We searched for the share of P replaced by As that brought the maximum zone-centre vibration frequency of B2PN (P3m1) to 935.88 cm⁻¹, to within 3.00 cm⁻¹, using GFN1-xTB calculations in tblite. Only a fixed set of settings was available for the simulations: 0, 33.3, 66.7 and 100 %.

The initial run was made at 100 % and gave 918.99 cm⁻¹.

An extreme setting opened the search and produced a value below the target. The next step therefore went the only way left, to 66.7 %, where the result was 937.59 cm⁻¹.

That was close enough to 935.88 cm⁻¹, and the search ended after two runs.